## Finding the pressure that gives Bi2Te2S (R3m) a chosen lattice parameter a

Suppose we want the lattice parameter a of Bi2Te2S (R3m) to be 4.2141 Å, within 0.0040 Å. At which pressure does this happen? We find out through calculations with SevenNet-l3i5+D3(BJ), run in SevenNet. Only 0, 1.5, 3 and 4.5 GPa are available as settings for the runs, and any answer must be chosen from among them.

To get started, we calculate at 0 GPa and obtain 4.2739 Å.

Since the result so far is too high and since pressure usually shortens the lattice parameters, the sensible next step is 3 GPa. Running it gives 4.2123 Å.

This is close enough to 4.2141 Å to count as a match, so no further runs are needed. In total we made two runs.